Calculations with EAM in LAMMPS 22 Jul 2025 are used to find, among 11 crystals of space group P4mm, one whose elastic constant C44 is 110.42 GPa within 1.00 GPa. Candidates are taken one at a time. The following table lists the mean nearest-neighbour distance of the candidates, drawn from calculations carried out earlier.

```
candidate,mean nearest-neighbour distance (Å)
Fe5Co6NiPt2,2.443
CoCuAg2,2.619
Fe2Co3Pt3,2.500
CoNi4Pd2Pt,2.513
FeNi4Pd2Pt,2.509
Fe2Co3Pd3,2.526
Fe2Co3Cu2Pt7,2.609
Ta5Co11,2.581
CoNi2Cu,2.489
CoNiCuPt,2.521
Co3Ni4Cu,2.493
```

For crystals of space group P4mm, previous results indicate that the mean nearest-neighbour distance and the elastic constant C44 tend to move in opposite directions, a larger mean nearest-neighbour distance mostly accompanying a lower elastic constant C44. The next candidate is chosen with this in mind. For CoNi4Pd2Pt, the first candidate, the elastic constant C44 comes out at 91.66 GPa. This is too low, so the next candidate has a smaller mean nearest-neighbour distance: CoNi2Cu, with 2.489 Å. It gives 109.77 GPa. This is the crystal sought, as its value is close enough to 110.42 GPa.